Searching among crystals that contain sulfur for a set value of maximum zone-centre phonon frequency without LO shift

We look for a crystal among 12 crystals that contain sulfur whose maximum zone-centre phonon frequency without LO shift is 224.2 cm⁻¹, to within 7.0 cm⁻¹. Each candidate is calculated in turn, using PET-OMat-S in UPET.

The following table gives the mean atomic mass of all candidates. These values were available before the search.

```
candidate	structure	mean atomic mass (u)
ScGaSeS2	P2/m	51.55
Mg2Pb2SeS3	P3m1	79.77
Zn3Hg2S5	R3m	75.76
ZrAg2PbS4	C2/m	80.30
ZnAsS	Pnma	57.45
Pb5SeS4	R-3m	124.32
Ge4SnTe2S3	I4mm	76.06
CdPb4S5	P-6m2	110.15
LaFeSO2	P4/mmm	51.76
Ga2GeS4	I-4m2	48.62
Mg3FeS8	R-3	32.10
InCuSeS	Cc	72.35
```

Within crystals that contain sulfur, the mean atomic masses and maximum zone-centre phonon frequencies without LO shift from earlier results mostly move in opposite directions. A higher mean atomic mass thus points to a lower maximum zone-centre phonon frequency without LO shift. This guides which candidate is tried next.

The calculation for Ge4SnTe2S3 comes first. It yields 281.1 cm⁻¹.

The target is lower than this result. A candidate with a higher mean atomic mass is therefore chosen. ZrAg2PbS4, at 80.30 u, gives 283.7 cm⁻¹.

ZrAg2PbS4 does not follow the rule of thumb. Its result lies further from the target, so other factors besides mean atomic mass matter. The next candidate, CdPb4S5, has a higher mean atomic mass of 110.15 u and gives 262.7 cm⁻¹.

Too high, so we move to a higher mean atomic mass. The candidate is Pb5SeS4, at 124.32 u. The calculation yields 222.2 cm⁻¹.

The tolerance is met by this crystal. The search took four runs in total.